Effect of strain along [001] under uniaxial stress on the mean nearest-neighbour distance of BaSrHfTiO6 (Pmmm)

This section determines, by PBEsol calculations in SIESTA, the strain along [001] under uniaxial stress for which the mean nearest-neighbour distance of BaSrHfTiO6 (Pmmm) is 2.1444 Å, within 0.0007 Å. Results may be obtained at -1.5, -0.75, 0, +0.75 and +1.5 %, but not at intermediate or other settings.

At 0 %, the first run yields 2.1555 Å.

At this stage the result was too high. It is known that stretching a crystal usually moves its atoms apart. Accordingly, the search moved to -1.5 %, where the calculated value was 2.1447 Å.

This satisfies the tolerance. In total the search comprised two runs.